Mean nearest-neighbour distance of Ga3InSb2As2 (P3m1) as a function of biaxial strain in the (0001) plane

We search for the biaxial strain in the (0001) plane that brings the mean nearest-neighbour distance of Ga3InSb2As2 (P3m1) to 2.627 Å within 0.001 Å, using PW91 in VASP. The available runs cover 0, +0.8, +1.6 and +2.4 % and no settings in between.

We start at 0 % and obtain 2.600 Å. The current result is too low, and stretching a crystal usually moves its atoms apart. The search therefore tries +0.8 % next and obtains 2.609 Å.

The linear estimate from the last two runs puts the target near +2.40 %. We run the closest setting, +2.4 %, and get 2.627 Å. This lies within the tolerance around the target of 2.627 Å, so the search stops after three runs.

All runs described so far appear in the table below in the order they were made.

| strain (%) | mean nearest-neighbour distance (Å) |
|---|---|
| 0 | 2.600 |
| 0.8 | 2.609 |
| 2.4 | 2.627 |